This search goes through 10 crystals that contain indium to find one whose minimum direct gap is 4.147 eV, within 0.100 eV. Candidates are run one at a time with mBEEF in VASP. The table below lists the mean atomic mass of each candidate, which is already known.

```
candidate,mean atomic mass (u)
InPF6 (R-3),32.5
ScIn3N4 (P-43m),55.7
ScAlIn2N4 (P2/m),44.7
ScGaIn2N4 (R3m),50.0
ScAlIn2N4 (R3m),44.7
InSbF6 (R-3),43.8
LuScIn2N4 (P2/m),63.2
KInSe2 (R-3m),78.0
InAgO2 (R-3m),63.7
InAsF6 (R-3),38.0
```

For crystals that contain indium, earlier results suggest that the minimum direct gap is mostly smaller when the mean atomic mass is higher. The choice of candidates follows this trend.

1. We start with ScGaIn2N4, which gives 1.614 eV.
2. That is too low, so the next candidate has a lower mean atomic mass: InPF6, with 32.5 u. It gives 5.358 eV.
3. A linear estimate based on the last two results points to a mean atomic mass of about 38.2 u. The nearest candidate still available is InAsF6, with 38.0 u. It gives 4.170 eV.

This crystal therefore meets the target of 4.147 eV, and the search is complete after three runs.